Which biaxial strain in the (001) plane gives Si2N2O (Cmc2_1) the wanted band gap

For Si2N2O (Cmc2_1), we look for the biaxial strain in the (001) plane at which the band gap equals 7.0 eV to within 0.1 eV. Each run uses HSE06@PBE in GPAW. Structures used here come from earlier relaxations with PBEsol. Only the settings -3, -2, -1 and 0 % can be computed, and the search is restricted to them.

We start at 0 % and obtain 6.5 eV.

Run one was made at the edge of the available settings. Its value was too low, which leaves settings on one side only. Setting -1 % comes next and gives 6.7 eV.

Right direction, not far enough: we move on to -2 % and obtain 6.8 eV.

The change was in the right direction but too small. The next run, at -3 %, yields 7.0 eV.

With this, the target is met and the search is complete.